Finding the biaxial strain in the (11-20) plane that gives BP (wurtzite) a target minimum direct gap

Search for BP (wurtzite): at what biaxial strain in the (11-20) plane is the minimum direct gap equal to 2.686 eV, within 0.010 eV? Each run is a PBEsol calculation in Quantum ESPRESSO 7.5. Runs are available only at 0, +0.75, +1.5 and +2.25 %.

First run: +1.5 %, giving 2.510 eV. Too low. A second run at 0 % shows which way to go. It gives 2.689 eV. This is within the tolerance. The search ends.